**The surface energy of films with (11-20) faces and a search for a target value**

The task is to find, among 9 films with (11-20) faces, a crystal with a surface energy of 1.1 J/m². The tolerance is 0.1 J/m². The calculations use PBEsol in VASP, one candidate at a time. The table below gives the mean nearest-neighbour distance for each candidate. These values come from earlier calculations.

```
candidate	crystal structure	film	mean nearest-neighbour distance (Å)
Bi3Se2S(11-20)	P-3m1	6.8 Å	2.839
CdS(11-20)	wurtzite	12.4 Å	2.485
ZnCuO2(11-20)	P3m1	9.6 Å	1.894
CaLi4MgSi2(11-20)	R3m	11.2 Å	2.615
CdAs2O6(11-20)	P-31m	9.8 Å	1.840
AlCo(11-20)	WC type	4.1 Å	2.356
Cd5TeS4(11-20)	R3m	8.4 Å	2.506
LiAgF2(11-20)	P6_3/mmc	7.3 Å	2.022
CaAlCuSb2(11-20)	P3m1	4.4 Å	2.660
```

We use a rule from earlier results for films with (11-20) faces. In these crystals, the surface energy mostly falls as the mean nearest-neighbour distance rises. So a larger mean nearest-neighbour distance points to a lower surface energy.

The first crystal tried is LiAgF2(11-20). The result is 0.6 J/m². The value lies below the target. So the next candidate should have a smaller mean nearest-neighbour distance. We take CdAs2O6(11-20), whose mean nearest-neighbour distance is 1.840 Å. The result is 1.1 J/m². The result lies within the tolerance. So this is the crystal sought.